The task is to find the strain along [100] under uniaxial stress that gives CdSbS2Br (C2/m) a density of 5.29 g/cm³, to within 0.01 g/cm³. The runs use PBEsol in the unnamed plane-wave code. Calculations are available only at the following settings: -3, -1.5, 0 and +1.5 %.

Starting at 0 %, the run gives 5.26 g/cm³.

So far the result is too low. It is known that stretching a crystal usually lowers its density. The search therefore continues with -1.5 % and obtains 5.29 g/cm³.

That falls within the tolerance, which ends the search. It took two runs in total.